The mean nearest-neighbour distance of Ti2AlAuO6 (P4/mmm) should come to 1.9886 Å, within 0.0020 Å. The pressure that achieves this is sought with PBEsol in the unnamed plane-wave code. At 0, 3, 6, 9 and 12 GPa a run is possible, and at no other setting.

Run one: 0 GPa, giving 2.0196 Å. Because pressure usually brings the atoms closer together, a value that is too high calls for a move toward 3 GPa. There the result is 2.0112 Å. From the last two runs, a linear estimate gives roughly 11.1 GPa. 12 GPa is the nearest setting on offer, and it yields 1.9889 Å. Here the search ends, since the result is within the tolerance.